This entry seeks, among 9 crystals of space group R-3m that contain boron, one with a density of 2.30 g/cm³, within 0.04 g/cm³. The density is calculated for one candidate at a time with PBE in the unnamed code.

Known values of mean atomic mass for all candidates are listed below.

```
candidate  mean atomic mass (u)
Sc4BP3                    35.44
In3B2As                   73.50
B3C                       11.11
Al2BN                     19.70
B6N                       11.27
BAs                       42.87
B3C2                      11.29
B6Se                      20.55
LiAl5B                    21.81
```

The choice is guided by earlier results for crystals of space group R-3m that contain boron: those with a higher mean atomic mass mostly have a higher density. The search opens with Sc4BP3, whose density comes out as 3.31 g/cm³. Since the result exceeds the target, B3C2 follows, its mean atomic mass being lower at 11.29 u. The result is 2.00 g/cm³. A straight line through the last two results puts the target at a mean atomic mass of about 16.82 u. Of the remaining candidates, Al2BN comes nearest (19.70 u) and gives 2.73 g/cm³. No match was found. Judging by the results gathered and the rule used to steer the search, the expected mean atomic mass lies between 11.29 u and 19.70 u, but none of the candidates not yet tried falls within it. Of the crystals computed, B3C2 came closest, at 2.00 g/cm³.